Goal for ZnHg3Te2Se2 (Cm): find the thickness of a film with (010) faces at which its electron affinity reaches 3.82 eV, within 0.03 eV. We calculate this with PBEsol in VASP. The available settings are limited to 4.4, 6.6, 8.7 and 10.9 Å, and the answer must be sought among these.

We started at 6.6 Å and got 4.25 eV. Above target. A second run at 10.9 Å should show the direction. It gives 4.53 eV. That went the wrong direction. Next is 4.4 Å on the other side, which gives 3.84 eV. Close enough to 3.82 eV, so we're done.